The minimum optical phonon frequency of ZnS (zinc blende) is calculated at several values of strain along [111] under uniaxial stress with PBEsol in VASP, until it reaches 282.7 cm⁻¹ to within 0.3 cm⁻¹. Calculations are available only at -2, -1, +1 and +2 %.

The search begins at −1 %, which gives 282.2 cm⁻¹. Too low, but with only one point the direction is unclear. A second run at +2 % gives 270.6 cm⁻¹. Reversing direction, the next run at −2 % gives 283.5 cm⁻¹. No setting meets the tolerance. The target of 282.7 cm⁻¹ lies between the results for the neighbouring settings −2 % and −1 %, but neither is close enough. The nearer is −1 %, with 282.2 cm⁻¹, and a straight line between the two results reaches the target at about −1.4 %.